Among 14 films that contain tantalum, I looked for one with a density of states near the Fermi level of 0.232 states/eV per atom within 0.020 states/eV per atom, calculating the density of states near the Fermi level with PBE in the unnamed plane-wave code for one candidate at a time.

Earlier calculations provide the mean nearest-neighbour distance for each of the candidates. These values are collected in the table below.

\begin{tabular}{lrrr}
\hline
candidate & crystal structure & film & mean nearest-neighbour distance (Å) \\
\hline
TaSi2(0001) & P6\_222 & 8.8 Å & 2.59 \\
Ta5V2N7(11-20) & – & 10 Å, V at the surface & 2.14 \\
HfTa2C3(001) & Immm & 9.6 Å & 2.21 \\
ZrTaIr2Si2(100) & Pmn2\_1 & 7.8 Å & 2.47 \\
TaN(11-20) & WC type & 13.3 Å & 2.19 \\
ZrTa2N3(10-10) & P-62m & 18.3 Å & 2.11 \\
Ta3Nb3P2C4(10-10) & – & 8 Å, P at the surface & 2.26 \\
Ta2C(001) & Fd-3m & 8.8 Å & 2.16 \\
TiTaSi4(110) & C2/m & 3.4 Å & 2.45 \\
TaWMo2(010) & Cmm2 & 11.4 Å & 2.72 \\
TaNi4Si2Ge(010) & – & 12 Å, Ta at the surface & 2.34 \\
TiTaN2(10-10) & P-3m1 & 5.1 Å & 2.06 \\
TaWO4(100) & P-42\_1m & 9.9 Å & 1.96 \\
TaW2Mo(001) & – & 9 Å, Ta at the surface & 2.70 \\
\hline
\end{tabular}

I chose candidates using a trend seen in earlier results for films that contain tantalum: those with a larger mean nearest-neighbour distance mostly also have a higher density of states near the Fermi level.

1. I began with TaSi2(0001) and found a density of states near the Fermi level of 0.760 states/eV per atom.
2. This is too high, so I turned to a crystal with a smaller mean nearest-neighbour distance: TaWO4(100), whose mean nearest-neighbour distance is 1.96 Å. It gave 0.242 states/eV per atom.

With this result inside the tolerance, I identified this crystal as the one sought.